Calculations with r2SCAN in VASP were used to determine the pressure for which InNi2 (P6_3/mmc) reaches a density of 9.59 g/cm³, within 0.02 g/cm³. Calculations are available only at 0, 1.5, 3, 4.5 and 6 GPa, so the answer is limited to these settings.

A first calculation at 0 GPa yields 9.42 g/cm³. So far the result is too low. Because pressure raises the density, the search continued with 1.5 GPa and obtained 9.51 g/cm³.

From a straight line through the two latest points, the target should lie at about 2.8 GPa. The closest setting, 3 GPa, gives 9.59 g/cm³. This is within the tolerance, which ends the search after three runs.